## Screening crystals that contain tin by band gap

9 crystals that contain tin are candidates. Target band gap: 2.395 eV, within 0.100 eV. Each is calculated in turn with HSE03 in VASP. All structures had been relaxed with r2SCAN before these calculations. Candidates and their known mean atomic mass:

```
candidate	mean atomic mass (u)
TiGe4SnO12 (C2)	36.1
ZrSnS4 (Imma)	56.4
SnC (zinc blende)	65.4
KSnI3 (cubic perovskite)	107.7
Ge2SnO6 (C2/c)	40.0
ZnSnN2 (Pna2_1)	53.0
Nb6AlSn (Pm-3)	87.9
SiGeSn2O8 (Imm2)	38.8
SnO2 (P4_2/nmc)	50.2
```

In earlier results for crystals that contain tin, the band gap is mostly smaller when the mean atomic mass is higher. This is used to pick candidates. Beginning with ZrSnS4, the result is 0.987 eV. That is too low, so the next candidate has a lower mean atomic mass: TiGe4SnO12, with 36.1 u. It gives 4.734 eV. The last two results, joined by a straight line, reach the target at a mean atomic mass of approximately 48.8 u. The next candidate is therefore SnO2 (50.2 u), giving 2.330 eV. This crystal meets the target of 2.395 eV within tolerance. Search ends.